Tuning the distance to the site's neighbours of PbSe (rock salt) by share of Pb replaced by Na

Which share of Pb replaced by Na gives PbSe (rock salt) a distance to the site's neighbours of 3.0286 Å? The tolerance is 0.0030 Å. Runs with SOGGA in VASP 6.6.1 settle this. Runs are available only at the following settings: 0, 3.7, 6.25 and 12.5 %.

At 12.5 % the result is 2.9857 Å. The first setting tried was the outermost one available. The value it produced was too low. Only one direction is left open. The next run uses 6.25 % and returns 3.0087 Å. The last two runs define a straight line. It meets the target at about 0.8 %. At 0 %, the nearest setting, the value is 3.0361 Å. The target falls between the runs at 0 % and 6.25 %. The next run is placed at 3.7 %. The result is 3.0274 Å. This value counts as a match for the target of 3.0286 Å. The search ends here.